# Solution: choosing the share of Ti replaced by Si that gives TiO2 (P4_2/mnm) its wanted lattice parameter a

Sought is the share of Ti replaced by Si that brings the lattice parameter a of TiO2 (P4_2/mnm) to 4.36 Å, to within 0.01 Å, as calculated with PBEsol in GPAW 26.7.0. At settings other than 0, 25, 50, 75 and 100 %, no runs are possible.

Starting at 100 %, the result is 4.21 Å. Result of the first run: too low, at an extreme setting. That leaves the settings on one side only. Next: 75 %, which gives 4.31 Å. Since the last step helped but fell short, 50 % comes next. It gives 4.38 Å. The target of 4.36 Å lies between the results for 50 % and 75 %, which are neighbouring settings, but neither result is within the tolerance. The closest is 50 %, with 4.38 Å. A straight line between the two results reaches the target at about 57 %.